For AlSn (WC type), the question is which strain along [0001] under uniaxial stress yields a mean nearest-neighbour distance of 2.938 Å, within 0.001 Å. The answer is sought through PBE calculations performed with the unnamed plane-wave code. Calculations are available only at the following settings: -4.5, -3, -1.5 and 0 %.

A first calculation is made at 0 %, with the result 2.943 Å. At this stage the result is too high. It is known that stretching a crystal usually moves its atoms apart. The search therefore moves to -3 %, where the value is 2.936 Å. On a linear estimate from the last two runs, about -2.1 % is required. The run at -1.5 %, closest to this, gives 2.938 Å. The value is sufficiently close to the target of 2.938 Å, and the search is complete after three runs.

The table below lists all runs described above, in the order in which they were carried out.

```
strain (%)  mean nearest-neighbour distance (Å)
0                                         2.943
-3                                        2.936
-1.5                                      2.938
```